# Fe2CoGe (F-43m): finding the biaxial strain in the (110) plane that gives the wanted strain normal to the plane

I want to know at which biaxial strain in the (110) plane the strain normal to the plane of Fe2CoGe (F-43m) reaches 0.78 %, within 0.20 %. I answer this with PBEsol calculations in VASP. The available runs cover -2, -1, +1 and +2 % and nothing in between.

The run at +2 % comes out at -1.58 %. With the value too low, I used what is known from physics: a crystal that is stretched in a plane usually gets thinner across it. That pointed me to -1 %, and the run gave 0.81 %. This lies close enough to the target of 0.78 %, and I stopped after two runs.